Which pressure gives Be2C (antifluorite) a change in volume per atom of −4.54 %, within 0.30 %? To find out, we ran PET-OMAD-S calculations in UPET 0.3.1 at several settings. Only the settings 5, 10, 15 and 20 GPa were available for the runs.

We begin at 15 GPa, which yields −6.50 %. Because the value lies below the target and the direction is not yet known, we add a run at 10 GPa. It yields −4.59 %. This is within the tolerance of the target, so the search ends here.